Calculations with r2SCAN in VASP are used to find, among 13 films with (11-20) faces, one whose ionisation energy equals 6.445 eV within 0.100 eV. One candidate is calculated at a time.

The band gap of each candidate is known from earlier calculations and is listed below.

\begin{tabular}{lrrr}
\hline
candidate & crystal structure & film & band gap (eV) \\
\hline
AlInSbP(11-20) & P3m1 & 4.2 Å & 1.99 \\
ZnCdSe2(11-20) & P3m1 & 4.1 Å & 2.82 \\
MgCdS2(11-20) & P3m1 & 6.1 Å & 3.06 \\
CaClF(11-20) & P6\_3/mmc & 9.8 Å & 5.75 \\
Sc2SeC(11-20) & R3m & 5.6 Å & 1.04 \\
Cd4Te2SeS(11-20) & R3m & 11.0 Å & 1.58 \\
Zr2TaSiC4(11-20) & P3m1 & 6.8 Å & 0.22 \\
Ga2In2AsN3(11-20) & R3m & 5.3 Å & 0.54 \\
AlGeP(11-20) & P3m1 & 3.9 Å & 1.30 \\
ScBN2(11-20) & P3m1 & 6.1 Å & 1.51 \\
ZnAlSbTe(11-20) & R3m & 4.3 Å & 2.12 \\
MgZnCd3Te5(11-20) & R3m & 4.5 Å & 2.62 \\
AlInBiAs(11-20) & R3m & 15.6 Å & 0.55 \\
\hline
\end{tabular}

Among films with (11-20) faces, a larger band gap has mostly gone with a higher ionisation energy in earlier results, and the search uses this as a guide.

The first candidate is AlInBiAs(11-20), with an ionisation energy of 4.736 eV.

Since the result is below target, ZnCdSe2(11-20) is chosen for its larger band gap of 2.82 eV. It gives 6.252 eV.

A linear estimate from the last two results places the target near a band gap of 3.11 eV. The closest remaining candidate is MgCdS2(11-20), at 3.06 eV, which yields 6.426 eV.

With this result the target of 6.445 eV is met within the tolerance, and this crystal is therefore the answer.